Tuning the volume per atom of Si4GeC3 (P-43m) through the biaxial strain in the (001) plane

Using the unnamed code with r2SCAN, we search for the biaxial strain in the (001) plane at which the volume per atom of Si4GeC3 (P-43m) comes to 12.41 Å³ within 0.03 Å³. The choice is restricted to the settings -1.6, -0.8, 0, +0.8 and +1.6 %, since runs are possible at these values only.

A first calculation at +1.6 % yields 12.92 Å³. So far the value is too high. Since stretching a crystal usually gives it more volume, the next run moves to the side that this points to, with +0.8 %, and gives 12.79 Å³.

A linear estimate through the two most recent results points to about −1.54 %. At −1.6 %, the nearest setting available, we get 12.39 Å³. Since this lies within the tolerance, no further runs are needed.